Finding a target mean nearest-neighbour distance in crystals of space group R-3 that contain oxygen

The task is to find, among 15 crystals of space group R-3 that contain oxygen, a crystal with a mean nearest-neighbour distance of 2.23 Å, give or take 0.01 Å. We compute the candidates one by one with r2SCAN in VASP 6.6.1. For all candidates, the mean atomic mass is known in advance:

| candidate | mean atomic mass (u) |
|---|---|
| La2NiHgO6 | 63 |
| NiSnO3 | 45 |
| AgPO3 | 37 |
| Sr2LaRuO6 | 51 |
| Ag2WSnO6 | 61 |
| LiBiO3 | 53 |
| CaLa2TiO6 | 46 |
| NbCuO3 | 41 |
| RbSn2P3O12 | 34 |
| La2YAlO6 | 49 |
| CaSnO3 | 41 |
| SrSc2FeO6 | 33 |
| LaMnO3 | 48 |
| TaSn2BiO6 | 72 |
| LaPb2BiO6 | 86 |

We use a trend from earlier results for crystals of space group R-3 that contain oxygen: where the mean atomic mass is higher, the mean nearest-neighbour distance is mostly larger.

First candidate: Ag2WSnO6, with 2.03 Å. This is too low, so we pick a crystal with a higher mean atomic mass: TaSn2BiO6, at 72 u. It gives 2.10 Å. Since the result is too low, the next candidate has a higher mean atomic mass: LaPb2BiO6, at 86 u, giving 2.23 Å. This crystal is the one we were looking for.